I search 12 films with (11-20) faces for an electron affinity of 4.1 eV, allowing 0.1 eV. One candidate at a time, I compute the electron affinity with PBE+D4 in CP2K. I took the crystal structures from earlier relaxations with PBE.

Earlier calculations give the band gap of each candidate, as listed below.

| candidate | crystal structure | film | band gap (eV) |
|---|---|---|---|
| SrMg2Bi2(11-20) | P-3m1 | 4.8 Å | 1.38 |
| In2AsP(11-20) | R3m | 4.3 Å | 1.74 |
| Al2CS(11-20) | R-3m | 6.4 Å | 0.47 |
| BaMg2P2(11-20) | P-3m1 | 6.6 Å | 0.74 |
| CuSi2P3(11-20) | P3m1 | 3.7 Å | 0.85 |
| AlGa2As3(11-20) | P3m1 | 6.1 Å | 0.36 |
| AlGa3SbAs3(11-20) | P3m1 | 10.3 Å | 0.96 |
| Al5As3P2(11-20) | R3m | 8.0 Å | 1.27 |
| GaInAsP(11-20) | R3m | 10.3 Å | 0.95 |
| BaCd2Sb2(11-20) | P-3m1 | 4.9 Å | 1.13 |
| GaBPN(11-20) | R3m | 4.8 Å | 0.48 |
| GaCuAsBr(11-20) | R3m | 8.1 Å | 1.31 |

Earlier results for films with (11-20) faces show that those with a larger band gap mostly have a smaller electron affinity. I use this to choose the next candidate.

First I calculate Al2CS(11-20): 4.3 eV. The value is too high, so the next candidate is GaBPN(11-20), with a larger band gap of 0.48 eV. It yields 4.7 eV. With GaBPN(11-20) I went further from the target, contrary to the rule of thumb. The band gap alone does not decide the matter, and I go on. To bring the value down I need a larger band gap, so I calculate CuSi2P3(11-20) (0.85 eV) and find 4.7 eV. Too high. I move to a larger band gap and choose Al5As3P2(11-20) (1.27 eV), which gives 4.2 eV. This crystal is the answer, and I need no further candidates.